### Finding the pressure that gives Mg3Zn2Cd3S8 (C2/m) a chosen lattice parameter a

The question is at which pressure the lattice parameter a of Mg3Zn2Cd3S8 (C2/m) reaches 24.388 Å, within 0.030 Å. Calculations with vdW-DF-cx in SIESTA are used to answer it. No settings other than 0, 1.5, 3, 4.5 and 6 GPa can be run.

Starting at 0 GPa, the calculation returns 24.541 Å. So far the value is too high. The relevant fact is that pressure usually shortens the lattice parameters. Accordingly, 3 GPa is tried next. Its result is 24.265 Å. Drawing a straight line through the two latest points places the target near 1.7 GPa. The run is made at 1.5 GPa, the nearest available setting, and gives 24.385 Å. This lies within the tolerance of the target, and the search ends.